The task: find the strain along [010] under uniaxial stress at which Al5NiCu2Rh2 (C2/m) has a mean nearest-neighbour distance of 2.492 Å, to within 0.001 Å. Each run is an RPBE calculation in SIESTA. Only the settings -1.6, -0.8, 0, +0.8 and +1.6 % are available for runs.

Start with +0.8 %: the result is 2.501 Å. Because stretching a crystal usually moves its atoms apart, a value that is too high points to 0 %. That run gives 2.496 Å. Draw a straight line through the last two results: it hits the target near -0.64 %. The nearest setting we can use is -0.8 %, and it gives 2.492 Å. This meets the target within the tolerance, and the search ends.

The table below lists all runs described above, in the order in which they were made.

```
strain (%)  mean nearest-neighbour distance (Å)
0.8                                       2.501
0                                         2.496
-0.8                                      2.492
```